This search goes through 12 sheets that contain selenium, calculating the effective hole mass of each in turn with PBEsol in GPAW, until one reaches 0.22 mₑ within 0.02 mₑ. Before the calculations, each structure was relaxed with PBE.

From earlier calculations, each candidate has a known band gap:

\begin{tabular}{lr}
\hline
candidate & band gap (eV) \\
\hline
BiSbSe3 & 0.513 \\
ZrHf2SeS5 & 0.927 \\
Hf2PtSeS5 & 1.058 \\
MoSe2 & 1.425 \\
Ge6Pb2Se5S3 & 0.923 \\
InSe & 1.601 \\
HfSe2 & 0.502 \\
Ge6SnPbSe5S3 & 0.975 \\
Hf2TiSeS5 & 0.387 \\
Hf2SnSeS5 & 0.710 \\
Ge6Sn2Se5S3 & 1.023 \\
WSe2 & 1.561 \\
\hline
\end{tabular}

Among sheets that contain selenium, earlier results show that a larger band gap mostly goes with a larger effective hole mass, and the choice follows this.

For Hf2SnSeS5, the first candidate, the effective hole mass is 0.28 mₑ.

With the value too high, BiSbSe3 is tried next for its smaller band gap of 0.513 eV. Result: 0.49 mₑ.

The result for BiSbSe3 moved away from the target, against the rule of thumb, so band gap is not all that counts. The search goes on. Since the result exceeds the target, Hf2TiSeS5 follows, with a smaller band gap of 0.387 eV, and yields 0.21 mₑ.

With a result matching 0.22 mₑ, this crystal is the one looked for. It took three runs.